Goal: find the biaxial strain in the (001) plane that gives GaInAsP (Pmm2) a strain normal to the plane of -0.5 %, to within 0.1 %. Method: PBE in VASP 6.6.1. Runs are possible only at -1, -0.5, +0.5 and +1 %.

The search begins at -0.5 %, where the value is 0.5 %.

The current result is too high. We know that a crystal that is stretched in a plane usually gets thinner across it. So we move to +1 %. The result there is -0.9 %.

The linear estimate from the last two runs is about +0.57 %. We take +0.5 %, the closest available setting. The result is -0.5 %.

Close enough. The search stops after three runs.